## Adjustment of the share of Y replaced by Lu to reach a chosen longitudinal speed of sound for YN (rock salt)

This workflow searches for the share of Y replaced by Lu that brings the longitudinal speed of sound of YN (rock salt) to 6.276 km/s (tolerance 0.090 km/s). Each run is a PBE calculation in Quantum ESPRESSO 7.5. No intermediate settings are available, as runs are limited to 0, 25, 50 and 100 %.

The search begins with a run at 100 %. The result is 5.624 km/s. With the first run at the limit of the range giving too low a value, the remaining settings all lie on one side of it. Of these, 25 % is taken next. The result is 6.804 km/s. A straight line through the last two runs reaches the target at about 59 %. The nearest available setting is 50 %, which gives 6.311 km/s. As this falls within the tolerance, the search is complete after three runs.